Among 12 crystals of three elements, one is sought whose effective electron mass equals 0.21 mₑ to within 0.02 mₑ. Calculations with AM05 in VASP are made for a single candidate at a time. Note on method: the structures were relaxed with PBEsol ahead of, and independently of, the calculations reported here. Earlier calculations give the following values of minimum direct gap for the candidates.

```json
[
  {"candidate": "CdPb2Te3 (C2)", "minimum direct gap (eV)": 1.0},
  {"candidate": "SrHfS3 (P4mm)", "minimum direct gap (eV)": 1.2},
  {"candidate": "Si3Ge3N8 (R3)", "minimum direct gap (eV)": 3.2},
  {"candidate": "YInO3 (R32)", "minimum direct gap (eV)": 2.9},
  {"candidate": "Ga3In2P5 (R3m)", "minimum direct gap (eV)": 0.8},
  {"candidate": "Si4PbC5 (I-4)", "minimum direct gap (eV)": 2.3},
  {"candidate": "TaSbO5 (I4mm)", "minimum direct gap (eV)": 2.0},
  {"candidate": "BaCa2S3 (P-3m1)", "minimum direct gap (eV)": 2.4},
  {"candidate": "TiSiC2 (P6_3mc)", "minimum direct gap (eV)": 1.0},
  {"candidate": "Mg3Zn2O5 (R-3m)", "minimum direct gap (eV)": 2.4},
  {"candidate": "SrTiO3 (P6_3/mmc)", "minimum direct gap (eV)": 1.8},
  {"candidate": "Ge3N2O3 (Cmc2_1)", "minimum direct gap (eV)": 1.5}
]
```

Among crystals of three elements, a larger minimum direct gap has mostly gone with a larger effective electron mass in earlier results. This trend is used to choose which candidate to try.

Si3Ge3N8 is taken first, and its effective electron mass is 0.37 mₑ. Since the result is above the target, BaCa2S3 is chosen next for its smaller minimum direct gap of 2.4 eV. Its result is 0.41 mₑ. With BaCa2S3 the value drifted away from the target instead of approaching it. This indicates that the minimum direct gap is not the whole story, and the search continues. With the value above the target, a candidate with a smaller minimum direct gap is needed, and SrTiO3 (1.8 eV) gives 0.63 mₑ. SrTiO3 does not follow the expected trend: its result is further from the target. The minimum direct gap alone is therefore not a reliable guide, and the search carries on. With the value above the target, a candidate with a smaller minimum direct gap is needed, and Ga3In2P5 (0.8 eV) gives 0.12 mₑ. The value falls short of the target, so the next candidate should have a larger minimum direct gap. SrHfS3, at 1.2 eV, gives 0.24 mₑ. The result lies above the target. The next choice, CdPb2Te3, has a smaller minimum direct gap of 1.0 eV and gives 0.21 mₑ. With this the search is complete after six runs: this is the crystal required.